### Finding the biaxial strain in the (0001) plane that gives YSc (WC type) a target in-plane stress

At which biaxial strain in the (0001) plane does the in-plane stress of YSc (WC type) reach -1.12 GPa, within 0.20 GPa? Calculations with PBE in CP2K 2026.2 answer this. Calculations are available only at the following settings: -2.4, -1.2, +1.2 and +2.4 %.

The first run, at +1.2 %, gives 1.14 GPa. So far the result is too high. It is known that more stretching needs more tensile stress. The search therefore continues with -2.4 % and obtains -2.52 GPa. The linear estimate from the last two runs is about -1.0 %. We take -1.2 %, the nearest setting available, and obtain -1.22 GPa. Here the result meets the tolerance, and the search ends.